We screened 10 crystals of three elements for a band gap of 1.2 eV, within 0.1 eV, by calculating one candidate at a time with BLYP+D3 in SIESTA 5.4.2. All calculations used structures previously relaxed with PBE. The table below gives the known mean atomic mass of each candidate.

```
candidate  structure  mean atomic mass (u)
GeSn3O8         Immm                 46.40
Mg2Zn3O5         R3m                 32.47
In2SeS        Pmn2_1                 85.17
Al4GaP5        I-4m2                 33.25
GeSn3O8         Pmm2                 46.40
Si2N2O        Cmc2_1                 20.04
ZnIn2O4       spinel                 51.29
GeSn3O8         Pmmm                 46.40
SiGe5N8           Pm                 35.95
GeSn3O8         Cmmm                 46.40
```

Candidates were chosen according to earlier findings for crystals of three elements, in which a higher mean atomic mass mostly accompanied a smaller band gap.

We began with Si2N2O, which gave 5.1 eV. Since the value exceeded the target, the next candidate was chosen with a higher mean atomic mass. The calculation for ZnIn2O4 (51.29 u) yielded 1.2 eV. This crystal was therefore identified as the one sought, and the search ended after two runs.